This search went through 11 crystals of two elements to find one with a band gap of 4.31 eV, within 0.20 eV, with the band gap obtained for each candidate in turn from r2SCAN+D3(BJ) calculations in GPAW 26.7.0. For each candidate, the formation energy was available from previous calculations. These values are listed here.

```
candidate,structure,formation energy (eV/atom)
GeS2,Pa-3,-0.0670
SiP,Cmc2_1,-0.1697
SiC,Cmmm,0.2758
SrO,rock salt,-3.0327
LiCl,zinc blende,-2.0977
SiS2,Ibam,-0.8143
VTe2,CdI2 type,-0.4386
HgI,zinc blende,-0.0966
GaTe,P6_3/mmc,-0.4272
CuI,P-3m1,-0.3433
InTe,P-6m2,-0.4522
```

The choice of the next candidate followed earlier results for crystals of two elements, in which a higher formation energy was mostly accompanied by a smaller band gap.

First, GaTe was calculated, giving a band gap of 0.54 eV.

The value fell short of the target, so the search turned to a crystal with a lower formation energy, LiCl at -2.0977 eV/atom. The result was 6.78 eV.

The result was above the target, and we moved to a higher formation energy with SiS2 (-0.8143 eV/atom), which gave 3.09 eV.

The search was closed after three runs without a result. Judging by the computed values and the rule used to choose candidates, the wanted formation energy lay between -2.0977 eV/atom and -0.8143 eV/atom. None of the untried candidates had a formation energy in that interval. SiS2's value of 3.09 eV was the closest one reached.